Finding the strain along [001] under uniaxial stress that gives Sc2AlIn2N5 (I4mm) a target volume per atom

For Sc2AlIn2N5 (I4mm) we ask which strain along [001] under uniaxial stress gives a volume per atom of 11.72 Å³ within 0.01 Å³. The answer comes from a series of PBE calculations carried out in VASP 6.6.1. Keep in mind that runs are possible only at 0, +0.8, +1.6 and +2.4 %.

We start at 0 % and obtain 11.67 Å³.

So far the result is too low. We know that stretching a crystal usually gives it more volume, and this tells us which side to move to. The next setting is +0.8 %, and it gives 11.71 Å³.

This is close enough to 11.72 Å³, so the search is complete after two runs.